## Determination of the pressure that yields a prescribed density in Ag (P6_3/mmc)

The aim is a density of 10.7 g/cm³ for Ag (P6_3/mmc), with a tolerance of 0.1 g/cm³. The required pressure is located by a series of PBEsol calculations in the unnamed plane-wave code. The settings considered here are restricted to 0, 2.5, 5 and 7.5 GPa.

At 2.5 GPa, a value of 11.0 g/cm³ is obtained. It is known that pressure raises the density. With the current value too high, the calculation was therefore repeated at 0 GPa, which yielded 10.7 g/cm³. With this value, the target of 10.7 g/cm³ is met within the tolerance, so the search was ended after two runs.